# Finding the right strain along [11-20] under uniaxial stress for a target mean nearest-neighbour distance in LiNbO3 (R3c)

At which strain along [11-20] under uniaxial stress does the mean nearest-neighbour distance of LiNbO3 (R3c) come to 1.9173 Å, within 0.0005 Å? I tried to answer this with PBE calculations in the unnamed plane-wave code. Only the following settings could be computed: -1.5, -1, -0.5 and 0 %.

I started at 0 % and got 1.9243 Å.

So far the value was too high. It is well established that stretching a crystal usually moves its atoms apart, so the next setting to try was -1 %, and it gave 1.9172 Å. That is close enough to the target of 1.9173 Å, so the search ends after two runs.